## Selecting a crystal with a set shear modulus from crystals that contain scandium

Which of 14 crystals that contain scandium has a shear modulus of 100.82 GPa, within 5.00 GPa? Candidates are calculated one at a time with PBEsol in GPAW.

The following mean nearest-neighbour distances come from earlier calculations on the candidates.

<table>
<tr><th>candidate</th><th>mean nearest-neighbour distance (Å)</th></tr>
<tr><td>YScTa2O8 (P2)</td><td>1.9648</td></tr>
<tr><td>ScAl3O6 (R3)</td><td>1.8931</td></tr>
<tr><td>LiScS2 (P-6m2)</td><td>2.4996</td></tr>
<tr><td>Sc3GaC (Pm-3m)</td><td>2.4009</td></tr>
<tr><td>Sc3AlN4 (Pm-3m)</td><td>2.1943</td></tr>
<tr><td>YScAl2N4 (P2/m)</td><td>2.1422</td></tr>
<tr><td>ScAlN2 (P3m1)</td><td>1.9428</td></tr>
<tr><td>YSc3Cu4 (Im-3m)</td><td>2.8305</td></tr>
<tr><td>ScNiP (half-Heusler)</td><td>2.4316</td></tr>
<tr><td>Mg2ScCuS4 (I-42m)</td><td>2.3620</td></tr>
<tr><td>Sc2Se3 (P-3m1)</td><td>2.6320</td></tr>
<tr><td>ScAgS2 (R-3m)</td><td>2.6150</td></tr>
<tr><td>MgSc (CsCl type)</td><td>3.0828</td></tr>
<tr><td>ScAlO3 (R3c)</td><td>1.9172</td></tr>
</table>

Among crystals that contain scandium, earlier results show that a larger mean nearest-neighbour distance mostly goes with a lower shear modulus. This guides the choice of candidates.

The first candidate is Sc3GaC, with a shear modulus of 91.13 GPa. Too low. A candidate with a smaller mean nearest-neighbour distance is next, Mg2ScCuS4 (2.3620 Å), which gives 16.04 GPa. The result for Mg2ScCuS4 moved away from the target, against the rule of thumb, so mean nearest-neighbour distance is not all that counts. The search continues. Next, with a smaller mean nearest-neighbour distance: ScAl3O6 (1.8931 Å), giving 119.95 GPa. A straight line through the last two results puts the target at a mean nearest-neighbour distance of about 1.9794 Å. Of the remaining candidates, YScTa2O8 comes nearest (1.9648 Å) and gives 50.30 GPa. From a straight line through the last two runs, the target lies near a mean nearest-neighbour distance of 1.9128 Å. ScAlO3 (1.9172 Å) is nearest among the rest and gives 103.37 GPa. This crystal is the one sought, and the search ends.